# Picking a crystal with a given effective hole mass from crystals that contain yttrium

Using LDA in CP2K 2026.2, we calculate the effective hole mass of 12 crystals that contain yttrium one by one until one comes within 0.030 mₑ of 0.401 mₑ. The table below lists the minimum direct gap for each candidate, as found in earlier calculations.

| candidate | minimum direct gap (eV) |
|---|---|
| YScAl2N4 (Cm) | 1.6 |
| Y4AsClO4 (P2/m) | 1.2 |
| YAlGa2P4 (Pm) | 1.1 |
| LaYScAlO6 (R3) | 4.4 |
| Y2ScInN4 (Pmmm) | 0.5 |
| Y2Ga5N7 (R-3m) | 1.0 |
| YAl2GaN4 (C2/m) | 1.9 |
| Y2CdS4 (spinel) | 0.8 |
| YScN2 (P-4m2) | 1.9 |
| YAlGa2As4 (Pm) | 0.7 |
| YScAlN3 (Imm2) | 0.9 |
| LaYTe3 (P3m1) | 0.8 |

The choice is guided by a trend seen in earlier results for crystals that contain yttrium: the ones with a larger minimum direct gap mostly have a larger effective hole mass.

Our first calculation is for Y2Ga5N7. The result is 0.697 mₑ.

That is too high, so we pick a crystal with a smaller minimum direct gap next: Y2ScInN4, whose minimum direct gap is 0.5 eV. It gives 0.409 mₑ.

This crystal meets the target of 0.401 mₑ within the tolerance, and the search ends.